## Crystals of space group I4/mmm that contain beryllium: selection by volume per atom

A search was made among 12 crystals of space group I4/mmm that contain beryllium for a volume per atom of 18.8 Å³, within 0.4 Å³, with each candidate calculated in turn using PBE in VASP. The candidates are listed below together with their mean atomic mass, which was known in advance.

```json
[
  {"candidate": "CaBe3", "mean atomic mass (u)": 16.78},
  {"candidate": "Y2Be2Pb", "mean atomic mass (u)": 80.61},
  {"candidate": "BeTeS4", "mean atomic mass (u)": 44.14},
  {"candidate": "Be2CdS2", "mean atomic mass (u)": 38.91},
  {"candidate": "Be2TlSi2", "mean atomic mass (u)": 55.71},
  {"candidate": "ZnBe2Te2O", "mean atomic mass (u)": 59.10},
  {"candidate": "Zn2BeO3", "mean atomic mass (u)": 31.29},
  {"candidate": "Be2Cd2O", "mean atomic mass (u)": 51.77},
  {"candidate": "Be3Au", "mean atomic mass (u)": 56.00},
  {"candidate": "Zn2BeS2O", "mean atomic mass (u)": 36.65},
  {"candidate": "Sc2BeSb2", "mean atomic mass (u)": 68.49},
  {"candidate": "Mg3Be", "mean atomic mass (u)": 20.48}
]
```

Earlier results for crystals of space group I4/mmm that contain beryllium showed that those with a higher mean atomic mass mostly had a larger volume per atom, and this guided the choice of candidates.

1. CaBe3 was calculated first, and its volume per atom was found to be 13.8 Å³.
2. The value lay below the target, so the search moved to a higher mean atomic mass. For Be2CdS2, with 38.91 u, the calculation gave 22.1 Å³.
3. A straight line through the last two results put the target at a mean atomic mass of about 30.11 u. Of the candidates left, Zn2BeO3 came nearest, at 31.29 u, and it gave 14.3 Å³.
4. A linear estimate based on the last two results gave a mean atomic mass of about 35.69 u. The candidate Zn2BeS2O, with 36.65 u, was closest and resulted in 18.6 Å³.

The value agreed with the target of 18.8 Å³, so this crystal was taken as the one sought.